# Searching among films that contain silicon for a crystal with a chosen ionisation energy

Which of 9 films that contain silicon has an ionisation energy of 8.73 eV, to within 0.10 eV? The ionisation energy is calculated for one candidate after another with LDA in SIESTA. The crystal structures used here had been relaxed beforehand with PBE.

Earlier calculations already provide band gap for all candidates, summarised in this table.

```
candidate       crystal structure              film  band gap (eV)
Si3Ge(010)                   Imm2   6.4 Å, H-capped            0.8
Si7Ge(010)                   Cmm2   9.5 Å, H-capped            0.7
SiO2(0001)                 P3_221             7.4 Å            3.6
Si5Ge(010)                   Imm2  11.7 Å, H-capped            0.9
SiGeSn2(11-20)               P3m1   8.6 Å, H-capped            0.9
CdSiO3(100)                  C2/m            13.5 Å            2.0
HfSiC2(11-20)              P6_3mc             8.3 Å            1.0
SiGe2Sn(11-20)                R3m   4.2 Å, H-capped            1.8
Al4SiO8(001)                 C2/m            22.3 Å            2.5
```

Earlier results for films that contain silicon show that those with a larger band gap mostly have a higher ionisation energy. This guides the choice among the candidates. Starting with Si5Ge(010), the calculation gives 4.68 eV. Since the result is too low, SiO2(0001) is chosen next for its larger band gap of 3.6 eV, and it gives 8.72 eV. With this result the crystal that was looked for has been found.